Searching among point defects in crystals that contain gold for a crystal with a chosen substitution energy

Among 8 point defects in crystals that contain gold, one with a substitution energy of 1.04 eV within 0.10 eV is sought. The calculations use PBE in Quantum ESPRESSO, one candidate at a time.

From earlier calculations, change in volume per atom is already known for each candidate:

| candidate | crystal structure | defect | change in volume (%) |
|---|---|---|---|
| LiAuS | Fddd | Cd-doped, cell of 24 atoms | 3.751 |
| InCu4Au3Sn4 | P4mm | Cd-doped, cell of 24 atoms | 1.370 |
| KAu5 | P6/mmm | Rb-doped, cell of 36 atoms | 0.484 |
| CuAuSnBi | P3m1 | Sb-doped, cell of 36 atoms | 0.126 |
| Zr2Au | I4/mmm | Ga-doped, cell of 27 atoms | -0.117 |
| KAuF4 | I4/mcm | O-doped, cell of 24 atoms | 0.398 |
| Au | fcc | Cu-doped, cell of 27 atoms | -1.041 |
| YCu4Au | F-43m | Sc-doped, cell of 24 atoms | -1.790 |

Among point defects in crystals that contain gold, a larger change in volume per atom has mostly gone with a higher substitution energy in earlier results, and the choice here follows this. For the first candidate, Sb-doped CuAuSnBi, the substitution energy comes out at 0.15 eV. Since the result is too low, Cd-doped InCu4Au3Sn4 is chosen next for its larger change in volume per atom of 1.370 %, and it gives 0.40 eV. Too low. Next is Cd-doped LiAuS, whose change in volume per atom of 3.751 % is larger, with a result of 2.64 eV. With three runs completed, the search comes to an end without finding the wanted crystal. Both the results and the rule behind the search point to a change in volume per atom between 1.370 % and 3.751 %. Among the candidates not yet computed, none has a value in that interval. The best result remains Cd-doped InCu4Au3Sn4's, with 0.40 eV.